Which of 9 crystals that contain germanium has a band gap of 0.83 eV, within 0.10 eV? I calculated the band gap for one candidate at a time, using HSE06 in VASP 6.6.1. Earlier calculations already give the volume per atom of every candidate. They are listed below.

```
candidate        structure  volume per atom (Å³)
CdCu2GeS4            I-42m                 20.09
ZnGeO3                Amm2                 14.38
In4GeSb2Te           I-42m                 33.99
Ge2Bi2S5                Cm                 25.48
ZnCu2GeSe4             I-4                 22.11
Cd4SiGe3As4P4           P1                 23.51
Hf2SiGeO8             P2/c                 11.07
TaGe           zinc blende                 24.57
GeSiC2               P-4m2                 11.02
```

In earlier results for crystals that contain germanium, the band gap was mostly smaller where the volume per atom was larger. I took this as the guide for the search.

1. First candidate: Hf2SiGeO8, giving 6.93 eV.
2. Too high. I moved to a larger volume per atom with In4GeSb2Te (33.99 Å³), which gives 0.30 eV.
3. Below the target. Ge2Bi2S5 has a smaller volume per atom, 25.48 Å³, and gives 1.01 eV.

No crystal was found. Given the results so far and the rule that set the order of the search, the window for the volume per atom is 25.48 Å³ to 33.99 Å³. None of the remaining candidates lies in that window. The closest result: Ge2Bi2S5, with 1.01 eV.